# PtS (P4_2/mmc): matching a target minimum direct gap through the thickness of a film with (101) faces

In this example we wanted to know at which thickness of a film with (101) faces the minimum direct gap of PtS (P4_2/mmc) reached 0.35 eV, within 0.01 eV. We answered this with PBE calculations in GPAW. We restricted ourselves to 9.2, 12.2, 15.3 and 18.3 Å, because no calculations could be carried out at any other setting.

At 12.2 Å, the first calculation gave 0.47 eV.

We were above the target and did not yet know the direction, so we tested 18.3 Å. The result was 0.36 eV.

Since this was close enough to the target of 0.35 eV, no further runs were needed.